Screening crystals of four elements by maximum zone-centre phonon frequency without LO shift

Using PET-OMat-S+D3(BJ) in UPET, we work through 8 crystals of four elements, one at a time, in search of a maximum zone-centre phonon frequency without LO shift of 318.9 cm⁻¹ within 10.0 cm⁻¹.

Earlier calculations give the mean nearest-neighbour distance of each candidate, as the following table lists.

```
candidate           mean nearest-neighbour distance (Å)
Cu2HgGeTe4 (I-42m)                                2.597
W2Mo2Te3Se5 (P3m1)                                2.582
Mn2Cd4Te3Se3 (Pm)                                 2.637
Ga3SbAsP (Imm2)                                   2.463
In4BSb3As2 (Cm)                                   2.490
ZrHfSnSe6 (P3m1)                                  2.694
LaNbN2Cl2 (R3m)                                   2.329
Zn3HgSeS3 (P3m1)                                  2.373
```

Among crystals of four elements, a larger mean nearest-neighbour distance mostly goes with a lower maximum zone-centre phonon frequency without LO shift, according to earlier results. The search uses this to pick the next candidate.

The search starts at Zn3HgSeS3, whose maximum zone-centre phonon frequency without LO shift is 337.3 cm⁻¹. To bring the result down, we take a crystal with a larger mean nearest-neighbour distance, namely Ga3SbAsP at 2.463 Å. Its result is 329.2 cm⁻¹. A straight line through the last two results puts the target at a mean nearest-neighbour distance of about 2.577 Å. Of the remaining candidates, W2Mo2Te3Se5 comes closest, with 2.582 Å, and gives 324.5 cm⁻¹. With this value within the tolerance, the search has found its crystal after three runs.